# Setting the mean nearest-neighbour distance of Ti2Mo2SiC3 (P6_3/mmc) through the biaxial strain in the (0001) plane

The mean nearest-neighbour distance of Ti2Mo2SiC3 (P6_3/mmc) should reach 2.1843 Å, within 0.0005 Å. The biaxial strain in the (0001) plane needed for this is found from SevenNet-0 calculations in SevenNet. Calculations are available only at the following settings: -2.4, -1.6, -0.8 and 0 %.

The run at -0.8 % comes first and gives 2.1898 Å. The result is too high, and because stretching a crystal usually moves its atoms apart, the next setting is -2.4 %. It yields 2.1843 Å. With 2.1843 Å at -2.4 %, the target of 2.1843 Å is met after two runs.